We determine the biaxial strain in the (001) plane at which the mean nearest-neighbour distance of CuAu (P4/mmm) reaches 2.655 Å, within 0.001 Å, using LDA calculations in the unnamed plane-wave code. Calculations are available only at -1, -0.5, 0, +0.5 and +1 %.

The first run, at 0 %, gives 2.662 Å. The result lies above the target. To establish the direction, a second run at −1 % is needed, and it gives 2.666 Å. The last step went the wrong way, so we try +0.5 % on the other side. This gives 2.659 Å. A straight line through the two most recent points meets the target near +1.36 %. The run at +1 %, the nearest possible setting, yields 2.655 Å. The value of 2.655 Å at +1 % meets the target. In total, four runs were needed.